Adjusting pressure to set the density of Al3InAs4 (P-43m)

Objective: find the pressure at which the density of Al3InAs4 (P-43m) reaches 4.381 g/cm³ within 0.020 g/cm³. Each run is a PBEsol calculation in the unnamed code. Runs are available only at the following settings: 0, 1.5, 3 and 6 GPa.

At 0 GPa, the calculated value is 4.280 g/cm³. The current result is too low. It is known that pressure raises the density. Accordingly, 1.5 GPa is chosen next. Result: 4.371 g/cm³. The result agrees with the target of 4.381 g/cm³ within the tolerance. The search is complete after two runs.